We determine at what pressure the lattice parameter c of LaAu (Cmcm) comes to 4.671 Å within a tolerance of 0.001 Å. The calculations are carried out with WC in SIESTA. The setup permits computations at 0, 0.5, 1 and 2 GPa, and no further settings are included in the series.

A first calculation at 0 GPa gives a value of 4.684 Å. As the current result is too high and pressure usually shortens the lattice parameters, the search continues on the side this indicates, with 1 GPa. That run gives 4.677 Å. Fitting a straight line to the last two results suggests a setting of about 1.86 GPa. The run at 2 GPa, which is closest to this estimate, gives 4.671 Å. The target of 4.671 Å is thus met within the tolerance, which concludes the search.